Here the search runs over 12 crystals of three elements, seeking a formation energy of -0.703 eV/atom within 0.100 eV/atom. We compute one candidate at a time, with SevenNet-0 in SevenNet. The table below gives the known mean atomic mass of each candidate.

| candidate | mean atomic mass (u) |
|---|---|
| CuAsS (Pnma) | 57 |
| Zr4CN3 (R-3m) | 52 |
| TaNbCr4 (F-43m) | 80 |
| ZnCdF4 (I4_1/amd) | 42 |
| LaCuO2 (P6_3/mmc) | 59 |
| MgMnSe2 (Fd-3m) | 59 |
| HfSi3O8 (R3m) | 33 |
| CdPdO2 (Pmna) | 63 |
| MgZrO3 (C2/m) | 33 |
| ZrGeO4 (Pmmm) | 38 |
| LiBiO2 (R-3m) | 62 |
| Ti2SiO6 (C2) | 24 |

We choose with a rule drawn from earlier results for crystals of three elements: a higher mean atomic mass mostly means a higher formation energy.

The search begins with MgZrO3, which gives -2.913 eV/atom. Too low. The next candidate, CdPdO2, has a higher mean atomic mass (63 u) and gives -0.725 eV/atom. The search is therefore over: this crystal meets the requirement.